We seek the share of Se replaced by S at which Rb2Se (antifluorite) has a band gap of 1.81 eV, to within 0.01 eV. The band gap is calculated with PBE using VASP 6.6.1. Consider only 0, 25, 50, 75 and 100 %, since runs at any other setting are not possible here.

A first calculation at 50 % gives 1.84 eV. The first value lies above the target. A second run at 75 % is needed to find the direction, and it yields 1.90 eV.

We reverse direction and calculate at 0 %, obtaining 1.79 eV. From the last two runs, a linear estimate gives 14 %. The run at the nearest setting, 25 %, yields 1.81 eV. The result is within the tolerance of the target value, so no further run is needed. The search took four runs.

The following table lists each run in turn, from first to last.

| share replaced (%) | band gap (eV) |
|---|---|
| 50 | 1.84 |
| 75 | 1.90 |
| 0 | 1.79 |
| 25 | 1.81 |